Sought: a crystal, out of 9 crystals of space group P4/mbm that contain lead, whose lattice parameter a is within 0.030 Å of 7.479 Å. Method: PBE+U. Program: VASP. One candidate per run.

Each candidate is listed with its mean atomic mass, which is already known.

| candidate | mean atomic mass (u) |
|---|---|
| GdNi9Pb2 | 91.7 |
| Eu2Au2Pb | 181.0 |
| Gd2Ge2Pb | 133.4 |
| Gd2Ag2Pb | 147.5 |
| BaGd2PbO5 | 82.1 |
| Gd2Au2Pb | 183.1 |
| Gd2Co2Pb | 127.9 |
| Gd2Pd2Pb | 146.9 |
| Gd2Cu2Pb | 129.8 |

For crystals of space group P4/mbm that contain lead, earlier results indicate that the lattice parameter a is mostly larger when the mean atomic mass is higher. This is used to select candidates.

1. Starting with Gd2Cu2Pb gives 7.557 Å.
2. The result is too high. Gd2Co2Pb, with a lower mean atomic mass of 127.9 u, follows and gives 7.475 Å.

With a deviation from 7.479 Å inside the tolerance, this crystal is the one sought.